### Ru (hcp): finding the right shear strain between [1-100] and [0001] for a target mean nearest-neighbour distance

What shear strain between [1-100] and [0001] puts the mean nearest-neighbour distance of Ru (hcp) at 2.5761 Å? Within 0.0020 Å is good enough. We try settings one by one with LDA in VASP. The choices are 0, +1.12, +2.25 and +3.38 %. Those are the only settings we can run.

The first run is at 0 %, and it gives 2.6171 Å. The first run used the extreme setting. Its value came out too high. That leaves one direction. We try +2.25 % and get 2.5899 Å. Draw a straight line through the last two runs. It hits the target at about +3.4 %. The nearest setting we can use is +3.38 %. There we get 2.5768 Å. This one is within the tolerance. So we are finished. It took three runs.